Calculations with MACE 0.3.16, using MACE-MPA-0, are employed to determine the pressure at which the mean nearest-neighbour distance of TiCu3O4 (P2/m) equals 1.8771 Å to within 0.0008 Å. Calculations are, however, available only at 0, 1.5, 3 and 4.5 GPa, so the answer must be drawn from these settings alone.

The first run, at 0 GPa, gives 1.8833 Å. 3 GPa is the setting taken next. The reasoning is straightforward: the value is at present too high, and pressure usually brings the atoms closer together. At 3 GPa the calculation gives 1.8745 Å. A linear estimate from the last two points places the target near 2.1 GPa, so the next run is at 1.5 GPa, the closest setting available. It gives 1.8787 Å. The available settings do not permit the target to be met. The results for 1.5 GPa and 3 GPa, which are neighbours, lie on either side of 1.8771 Å, yet each misses it by more than the tolerance. 1.5 GPa gives the closest value, 1.8787 Å. A straight line between the two results crosses the target at around 2.1 GPa.